The question is which of 13 crystals that contain yttrium has an elastic constant C33 of 50 GPa, within 10 GPa. The elastic constant C33 is calculated with PBEsol in VASP, one candidate at a time. The table below lists the volume per atom of each candidate. These values come from earlier calculations.

\begin{tabular}{lrr}
\hline
candidate & structure & volume per atom (Å³) \\
\hline
Y4As2S3 & P-6m2 & 24.60 \\
YAg2B2C & I4/mmm & 13.34 \\
Y2ScInN4 & R3m & 13.07 \\
Y2AlN3 & P-3m1 & 12.29 \\
Y2Sc5GaN8 & P4/mmm & 11.86 \\
YScN2 & R3m & 16.01 \\
Y3Al2InN6 & P31m & 14.79 \\
Y2C & R-3m & 22.28 \\
YSc2AlN4 & I4/mmm & 11.44 \\
CaYSbS & P4/mmm & 26.08 \\
NaYF4 & R-3m & 13.74 \\
Y3Mg2Sn & P-3m1 & 25.75 \\
LaYTe3 & P3m1 & 33.64 \\
\hline
\end{tabular}

Earlier results for crystals that contain yttrium show a trend. Those with a larger volume per atom mostly have a lower elastic constant C33. This trend guides the choice of candidates.

First, CaYSbS is calculated. It gives 139 GPa. This lies above the target. Next is LaYTe3, whose volume per atom is larger, at 33.64 Å³. Its result is 45 GPa. The target is met by LaYTe3, with 45 GPa, after two runs.